Change in volume per atom among mercury-doped crystals

The search looked for a change in volume per atom of 1.349 %, within 0.100 %, among 9 mercury-doped crystals. Each candidate was calculated in turn in MACE 0.3.16 at the MACE-MPA-0 level. Earlier calculations had given the distance to the site's neighbours for each candidate, listed in the table below.

\begin{tabular}{lrrr}
\hline
candidate & crystal structure & defect & mean distance to neighbours (Å) \\
\hline
InAgSe2 & R-3m & Hg-doped, cell of 28 atoms & 2.9180 \\
Ga & Cmce & Hg-doped, cell of 32 atoms & 2.8507 \\
GaCdSbS & R3m & Hg-doped, cell of 28 atoms & 2.7506 \\
GaInCu2O4 & Pmma & Hg-doped, cell of 32 atoms & 2.3544 \\
ScAl2N3 & P6\_3mc & Hg-doped, cell of 36 atoms & 2.2179 \\
GaIn3Sb3P & Pmm2 & Hg-doped, cell of 32 atoms & 2.8157 \\
GaCuSe2 & I-42d & Hg-doped, cell of 32 atoms & 2.6755 \\
BN & zinc blende & Hg-doped, cell of 54 atoms & 1.9212 \\
LiGaSeS & Pmn2\_1 & Hg-doped, cell of 32 atoms & 2.6524 \\
\hline
\end{tabular}

The search was guided by a trend seen earlier for mercury-doped crystals: where the distance to the site's neighbours was larger, the change in volume per atom was mostly smaller. The search began with Hg-doped InAgSe2, which gave 0.053 %. The result was too low, so a crystal with a smaller distance to the site's neighbours was taken next: Hg-doped LiGaSeS, whose distance to the site's neighbours is 2.6524 Å. It gave 2.095 %. Taking a linear estimate through the two latest results, the target corresponded to a distance to the site's neighbours of about 2.7494 Å. Hg-doped GaCdSbS came nearest with 2.7506 Å and gave 1.537 %. A straight line through the last two results put the target at a distance to the site's neighbours of about 2.7837 Å. Of the remaining candidates, Hg-doped GaIn3Sb3P came nearest, at 2.8157 Å, and it gave 0.966 %. After four runs, the search ended without a match. The results so far and the rule that guided the search placed the distance to the site's neighbours of the wanted crystal between 2.7506 Å and 2.8157 Å, but none of the untried candidates fell in that range. The closest result was that of Hg-doped GaCdSbS, at 1.537 %.